Finding the biaxial strain in the (10-10) plane that gives a target maximum zone-centre phonon frequency without LO shift for SeCO (R3m)

Target: maximum zone-centre phonon frequency without LO shift of SeCO (R3m) equal to 2068.2 cm⁻¹ within 0.7 cm⁻¹, varying biaxial strain in the (10-10) plane. Method SevenNet-l3i5+D3(BJ), code SevenNet. The setting can only take the values 0, +1.5, +3 and +4.5 %.

At +4.5 % the result is 2054.6 cm⁻¹. Too low at the extreme setting means the remaining settings are all on one side. The next run uses +1.5 % and returns 2061.4 cm⁻¹. Continuing in the same direction to 0 % gives 2068.4 cm⁻¹. That is close enough to 2068.2 cm⁻¹ to be within the tolerance, so no further runs are needed. For exactly 2068.2 cm⁻¹, interpolation between the runs gives about +0.04 %.